### Biaxial strain in the (100) plane as a means of setting the strain normal to the plane of Zr3N2O3 (Cmc2_1)

At what biaxial strain in the (100) plane does the strain normal to the plane of Zr3N2O3 (Cmc2_1) reach −2.026 %, within 0.200 %? We answer this with MACE-MPA-0 calculations in MACE 0.3.16. Runs are limited to -2, -1, +1 and +2 %, and no intermediate settings are available.

A first calculation is made at −1 % and gives 1.025 %.

So far the value is too high. It is known that a crystal that is stretched in a plane usually gets thinner across it. The search therefore moves to +2 %, which gives −1.975 %.

The result is within the tolerance of the target value, so no further runs are needed.